The question for Zn2CdS3 (P3m1) is at which biaxial strain in the (11-20) plane its band gap reaches 1.284 eV, within 0.020 eV. We answer it with PBEsol calculations in VASP 6.6.1. The calculations can only be run at the following settings: 0, +0.8, +1.6 and +2.4 %.

At 0 %, the starting point, the result is 1.411 eV. Since the first run, made at the end of the range, gave a value that was too high, every setting that could lower it lies on the same side. We take +1.6 % next and find 1.248 eV. The target thus lies between the results at 0 % and +1.6 %, so the next run is at +0.8 %, between the two. It gives 1.331 eV. No setting meets the tolerance. The target of 1.284 eV falls between the results for the neighbouring settings +0.8 % and +1.6 %, and there is no setting between these two to try. Of the two, +1.6 % comes closer, giving 1.248 eV. Interpolating linearly, we would expect the target near +1.25 %.